## Solution: choosing among crystals that contain antimony by Young's modulus

The task is to find, among 10 crystals that contain antimony, a crystal whose Young's modulus is 75.9 GPa to within 4.0 GPa. The Young's modulus is computed with PET-OMat-S in UPET 0.3.1, one crystal after another. The mean nearest-neighbour distance of every candidate is already known from previous calculations. The values are collected here:

| candidate | mean nearest-neighbour distance (Å) |
|---|---|
| Ta3Mn3Sb2 (Pmm2) | 2.6102 |
| In4SbP2N (Pmm2) | 2.4286 |
| VOsSb (half-Heusler) | 2.6353 |
| Mn2CoAgSb2 (R3m) | 2.5459 |
| LiMgSb (P4/nmm) | 2.8295 |
| Co2SbAsSe2 (P2_1) | 2.4238 |
| Fe4SbAs3S4 (P1) | 2.2647 |
| Ga8In2Sb5As5 (Cm) | 2.5670 |
| Mn3NiSb3As5 (Pm) | 2.4322 |
| AlGa5Sb6 (Pm) | 2.6908 |

Earlier results for crystals that contain antimony show that those with a larger mean nearest-neighbour distance mostly have a lower Young's modulus. We use this to decide which candidate to try next. The first calculation, for Mn3NiSb3As5, gives 148.9 GPa. The value exceeds the target, so Ta3Mn3Sb2, with a larger mean nearest-neighbour distance of 2.6102 Å, comes next and gives 150.8 GPa. The value for Ta3Mn3Sb2 departs from the target, contrary to the guide. The mean nearest-neighbour distance is evidently not the only thing that matters, so we keep searching. LiMgSb follows, chosen for its larger mean nearest-neighbour distance of 2.8295 Å. Result: 44.8 GPa. With the value too low, the next choice is AlGa5Sb6, which has a smaller mean nearest-neighbour distance of 2.6908 Å and gives 74.0 GPa. We have found the crystal we were looking for, after four runs.